# Choosing the biaxial strain in the (0001) plane that gives AlGaO3 (R3m) its target strain normal to the plane

We seek the biaxial strain in the (0001) plane at which AlGaO3 (R3m) has a strain normal to the plane of 1.110 % (tolerance 0.200 %). The strain normal to the plane is calculated with PBE+D3(BJ), using Quantum ESPRESSO. We may carry out runs at -1, -0.5, +0.5 and +1 % and at no intermediate or additional settings.

We start at -1 % and obtain 2.077 %. At present the value is too high. It is known that a crystal that is stretched in a plane usually gets thinner across it, so the search moves to -0.5 %. This gives 1.101 %. This is within the tolerance of the target, so the search ends here.